# Selecting one of the crystals that contain silicon by its density

The task is to find, among 14 crystals that contain silicon, one with a density of 4.62 g/cm³ ± 0.20 g/cm³. Candidates are calculated one after another with CHGNet 0.3.0+D3(BJ) in the chgnet package. The mean atomic mass of each candidate is already known and is listed below.

\begin{tabular}{lr}
\hline
candidate & mean atomic mass (u) \\
\hline
Si3GeO8 (Pmmm) & 23.7 \\
SiO2 (C2/c) & 20.0 \\
Si3GeSeN4O (P1) & 30.8 \\
TiPtSi (Pnma) & 90.3 \\
SiSeS (P3m1) & 46.4 \\
ZrHf3Si4S4 (I4mm) & 72.3 \\
SiGeO4 (Cmmm) & 27.5 \\
MgSiAs2 (I-42d) & 50.6 \\
SiO2 (Pbcn) & 20.0 \\
SiGe3O8 (P2/m) & 31.2 \\
SiC (P3m1) & 20.0 \\
SiO2 (P6\_3/mmc) & 20.0 \\
Zr2SiSnO8 (I-4m2) & 38.1 \\
SiO2 (Fd-3m) & 20.0 \\
\hline
\end{tabular}

A guide for the search comes from earlier results for crystals that contain silicon. Within this group, a higher mean atomic mass mostly goes with a higher density.

Starting with SiO2 (C2/c), the calculated density is 2.35 g/cm³. Because the last result falls short of the target, Zr2SiSnO8 is taken next for its higher mean atomic mass of 38.1 u. Its result is 5.12 g/cm³. A straight line through the last two results puts the target at a mean atomic mass of about 34.8 u. Of the remaining candidates, SiGe3O8 comes nearest (31.2 u), and it gives 5.67 g/cm³. The result for SiGe3O8 moved away from the target, against the rule of thumb, so the mean atomic mass is not all that counts. The search continues. Since the value is too high, the next crystal should have a lower mean atomic mass. The choice is Si3GeO8, at 23.7 u, and it yields 4.75 g/cm³. The deviation is within the tolerance. The crystal sought has therefore been found after four runs.